The search covers 9 crystals of space group P2/m that contain oxygen. Sought: a band gap of 2.5 eV within 0.1 eV, calculated with HSE06 in VASP, one candidate per run. The crystal structures were relaxed beforehand with PBE. Each candidate's mean atomic mass is already available:

| candidate | mean atomic mass (u) |
|---|---|
| Mg3ZnCdO5 | 33 |
| Al2GaInCu4O8 | 39 |
| GaInSnO5 | 48 |
| AlGaCu2O4 | 36 |
| Mg5ZnO6 | 24 |
| AlInCu2O4 | 42 |
| Na2TiNiO4 | 27 |
| VZn4AlO8 | 33 |
| VAlCd4O8 | 47 |

Guide for the search: in crystals of space group P2/m that contain oxygen, earlier results pair a higher mean atomic mass mostly with a smaller band gap.

Starting with AlGaCu2O4, the band gap comes out as 2.8 eV. The result is too high. The next candidate is Al2GaInCu4O8, with a higher mean atomic mass of 39 u. It gives 2.5 eV. This crystal is the one sought. Search complete.